The question considered here is which strain along [001] under uniaxial stress gives ZrHfO4 (I4_1/a) a band gap of 4.35 eV, to within 0.01 eV. It is answered with optB88-vdW calculations carried out in CP2K 2026.2. Relaxation of the crystal structures was carried out in advance with PBE. The set of settings at which calculations were possible is limited to -0.8, 0, +0.8 and +1.6 %.

The search begins at +0.8 %, where the value obtained is 4.37 eV. The value lies above the target. To establish the direction in which to proceed, a second run is made at -0.8 %, with the result 4.28 eV. The target falls between the values found at -0.8 % and +0.8 %. An intermediate setting, 0 %, is chosen next and gives 4.35 eV. Since this agrees with the target of 4.35 eV to within the tolerance, the search concludes after three runs.